Using WC in GPAW, we search for the pressure at which AlFe3 (Fm-3m) has a Fermi velocity of 2.34 ×10⁵ m/s, to within 0.01 ×10⁵ m/s. Calculations are available only at 0, 2.5, 5 and 10 GPa.

At 2.5 GPa, the first calculation yields 2.29 ×10⁵ m/s. With the value too low and only one point available, the direction is unclear. A second run at 5 GPa gives 2.24 ×10⁵ m/s. A straight line through the two most recent points meets the target near 0.0 GPa. The run at 0 GPa, the nearest possible setting, yields 2.34 ×10⁵ m/s. The result meets the target of 2.34 ×10⁵ m/s within the tolerance, ending the search after three runs.